# Step by step: choosing the biaxial strain in the (10-10) plane for a wanted band gap in AlIn4P5 (R3m)

The task: find the biaxial strain in the (10-10) plane at which AlIn4P5 (R3m) has a band gap of 0.41 eV, give or take 0.02 eV. Calculations with PBE, run in Quantum ESPRESSO 7.5, will answer it. You cannot pick any value you like here. Runs are possible at -2.4, -1.2, 0, +1.2 and +2.4 %, and at no other settings.

To begin, a run at 0 % yields 0.76 eV. Since the result is too high and a single run cannot show the direction, we try +2.4 % next, which gives 0.42 eV. That is within the tolerance of the target, so the search is finished.